Target: a mean nearest-neighbour distance of 2.2217 Å, give or take 0.0300 Å. Candidates: 12 crystals of four elements. Method: r2SCAN in VASP 6.6.1, one crystal per run. Known beforehand, the mean atomic mass of the candidates:

```
candidate           mean atomic mass (u)
Ga6Sb2AsP3 (Pm)                       69
CsFeMo2O8 (P-3m1)                     42
Li2LaAlO4 (C2/m)                      30
Zr3Hf5C2N6 (Pm)                       80
YScAl2N4 (Pmmm)                       30
Ti3Al2W3C4 (P-3m1)                    66
Ge2PbTe2Se (Cm)                      114
NaLaSn2O6 (I-42m)                     50
Ta3Nb3V2N8 (P3m1)                     65
Nb3MoCN2 (I4mm)                       59
CdHg3Te3Se (Cm)                      147
LaY2AlO6 (Pmn2_1)                     44
```

For crystals of four elements, earlier results point one way: a higher mean atomic mass mostly comes with a larger mean nearest-neighbour distance. The choice of candidate follows this.

First candidate: CsFeMo2O8. Its mean nearest-neighbour distance comes out at 1.9035 Å.

Too low. So next a crystal with a higher mean atomic mass: Zr3Hf5C2N6, whose mean atomic mass is 80 u. It gives 2.2613 Å.

Join the last two results with a straight line and the target falls at a mean atomic mass near 76 u. We take Ga6Sb2AsP3, with 69 u, and get 2.4196 Å.

Ga6Sb2AsP3 moves us away from the target instead of toward it. The mean atomic mass alone does not settle it. We go on searching. Since that is too high, we pick a crystal with a lower mean atomic mass, namely NaLaSn2O6 at 50 u. It gives 2.1426 Å.

On a straight line through the last two points, the target needs a mean atomic mass of roughly 55 u. Nearest among those left: Nb3MoCN2, at 59 u. It gives 2.1386 Å.

The result for Nb3MoCN2 moved away from the target, against the rule of thumb. So the mean atomic mass is not all that counts. The search goes on. Since that is too low, we pick a crystal with a higher mean atomic mass, namely Ti3Al2W3C4 at 66 u. It gives 2.2260 Å.

So this is the crystal we were looking for.